### Finding the pressure that gives LiSbS2 (Pmmm) a target lattice parameter a

Here I determine, with PET-OMat-S calculations in UPET, the pressure at which LiSbS2 (Pmmm) has a lattice parameter a of 3.24 Å within 0.01 Å. I can give results for 0, 2, 4 and 8 GPa only, since these are the settings at which runs are possible.

My first run is at 0 GPa and yields 3.42 Å. The value so far is too high. Since pressure usually shortens the lattice parameters, I moved to 4 GPa, which gave 3.30 Å. The last step went the right way but not far enough, so I go on to 8 GPa. It gives 3.24 Å. This result is within the tolerance, which ends the search after three runs.